Adjusting pressure to set the mean nearest-neighbour distance of NiSi (Pnma)

The question was at which pressure the mean nearest-neighbour distance of NiSi (Pnma) reached 2.2519 Å, within 0.0020 Å. It was answered with PET-OMAD-S calculations in UPET 0.3.1. Runs were available for 0, 2, 4 and 8 GPa, and only for these.

The search began at 0 GPa, which gave 2.2661 Å. The value so far was too high. Because pressure usually brings the atoms closer together, the next run used 4 GPa, which gave 2.2550 Å. The last step went the right way but not far enough, so 8 GPa, further on, was run next. It gave 2.2466 Å. Between the neighbouring settings 4 GPa and 8 GPa, the results bracketed the target of 2.2519 Å, yet neither lay within the tolerance. The nearer of the two was 4 GPa, at 2.2550 Å. Interpolating in a straight line gave about 5.5 GPa for the target.

Every run mentioned above appears in the table that follows, ordered as it was carried out.

```json
[
  {"pressure (GPa)": 0, "mean nearest-neighbour distance (Å)": 2.2661},
  {"pressure (GPa)": 4, "mean nearest-neighbour distance (Å)": 2.2550},
  {"pressure (GPa)": 8, "mean nearest-neighbour distance (Å)": 2.2466}
]
```